Which of 11 single layers has an ionisation energy of 6.83 eV, within a tolerance of 0.09 eV? To answer this, the ionisation energy is computed for each candidate in turn with PBE0@PBE in GPAW. The crystal structures used in these calculations had previously been relaxed with PBEsol. The band gaps of the candidates are known from previous calculations and are given below.

| candidate | band gap (eV) |
|---|---|
| Si3Ge2SnP6 | 2.986 |
| CaHI | 5.785 |
| Sn3SO6 | 3.770 |
| PbSe | 2.379 |
| ZrHfSe4 | 1.794 |
| BN | 6.317 |
| CdS | 2.327 |
| Al4Ga2Se5S | 3.553 |
| Sb2Se3 | 1.858 |
| InCl3 | 6.186 |
| GeSb2Te4 | 1.568 |

For single layers, the band gap and the ionisation energy have been found to rise together in most cases, which informs the selection of the next candidate. The first calculation concerns CdS and yields an ionisation energy of 6.15 eV. Because this value is below the target, the next calculation concerns Al4Ga2Se5S, whose band gap is larger, at 3.553 eV. It returns 6.81 eV. The value lies within the tolerance of the target, and the crystal sought has been identified after two runs.